We run UPET with PET-OMat-S+D3(BJ) at several values of the biaxial strain in the (0001) plane until the density of TeSe (P3_221) lies within 0.009 g/cm³ of 5.985 g/cm³. Runs are possible only at -1.6, -0.8, 0, +0.8 and +1.6 %, and the search therefore stays within this set.

We begin with a run at 0 %. It gives 6.073 g/cm³. The current value is too high. Since stretching a crystal usually lowers its density, the search moves to +0.8 %, which gives 6.027 g/cm³. From a linear estimate through the last two points, the target lies at about +1.53 %. At the nearest setting, +1.6 %, we find 5.981 g/cm³. The value falls within the tolerance. We stop the search.